## Biaxial strain in the (0001) plane as a handle on the in-plane stress of NaYAsBr (R3m)

Here's a search for the biaxial strain in the (0001) plane at which NaYAsBr (R3m) has an in-plane stress of 0.7 GPa (tolerance 0.2 GPa). All runs are PET-OMAD-S, done in UPET. The calculations can only be done at -2, -1, +1 and +2 %. Any answer has to come from that set.

First run: -2 %, giving -1.8 GPa. The value so far is too low. Since more stretching needs more tensile stress, the next setting to try is +1 %, which gave 0.8 GPa. This one is inside the tolerance, which ends the search. Interpolated between the runs, the setting for exactly 0.7 GPa is about +0.88 %.